**Young's modulus of In2AsP (P3m1) as a function of share of As replaced by Sb**

This section determines the share of As replaced by Sb for which the Young's modulus of In2AsP (P3m1) is 68.9 GPa within 0.6 GPa. All runs use PBE in the unnamed plane-wave code. Runs are available at 0, 33.3, 66.7 and 100 % and at no intermediate or further settings.

At 66.7 %, the first calculation gives 61.2 GPa. The result is too low. A second run at 0 % is needed to see the direction of the change and gives 69.0 GPa. This is sufficiently close to the target of 68.9 GPa, so the search ends after two runs.